### A search over crystals of space group Pmmm for a set density

This example searches among 9 crystals of space group Pmmm. The goal is a density of 13.071 g/cm³, within 0.200 g/cm³. Each run calculates one candidate with PBE+rVV10L in VASP.

For every candidate we already know the mean atomic mass. The table gives it.

| candidate | mean atomic mass (u) |
|---|---|
| Ta2NbWGe8 | 102 |
| MnZnNi2 | 59 |
| NbV2WGe8 | 80 |
| Cr3GaB4 | 34 |
| Ta2Co3Ru3 | 105 |
| Ta2Al3Ru3 | 93 |
| Ta2Ni3Ru3 | 105 |
| Hf2NbWGe8 | 101 |
| NbWMo2Ge8 | 87 |

Among crystals of space group Pmmm, a higher mean atomic mass mostly goes with a higher density. This is known from earlier results, and it guides our choice. The search begins with Ta2Al3Ru3, which gives 10.264 g/cm³. We are too low. A crystal with a higher mean atomic mass should help. Ta2Co3Ru3 has 105 u and gives 13.109 g/cm³. This is the crystal sought. We found it after two runs.